# Finding the biaxial strain in the (100) plane that gives MgZnCl4 (C2/m) a chosen band gap

For MgZnCl4 (C2/m), the band gap depends on the biaxial strain in the (100) plane. The search seeks a band gap of 4.197 eV, within 0.020 eV. The calculations use VASP 6.6.1 with PBE+D3(BJ). Runs can be made at 0, +1.2, +2.4 and +3.6 % only.

A first calculation at 0 % yields 4.394 eV.

A result that is too high at an extreme setting leaves settings on one side only. The search therefore continued with +2.4 %. This run gave 4.205 eV.

This is within the tolerance, and the search ended.